## Setting pressure for a target minimum direct gap in BaTiO3 (P4mm)

The question is at which pressure the minimum direct gap of BaTiO3 (P4mm) reaches 2.102 eV, within 0.010 eV. Calculations with PBEsol in CP2K 2026.2 answer it. Only the settings 0, 2, 4 and 8 GPa are available for runs.

Starting at 0 GPa gives a value of 2.213 eV.

The first setting tried was the outermost one available. The value it produced was too high. Only one direction is left open. The next run uses 4 GPa and returns 2.097 eV.

The result matches the target of 2.102 eV within the tolerance. The search stops after two runs.

Interpolating between the runs gives about 3.83 GPa for exactly 2.102 eV.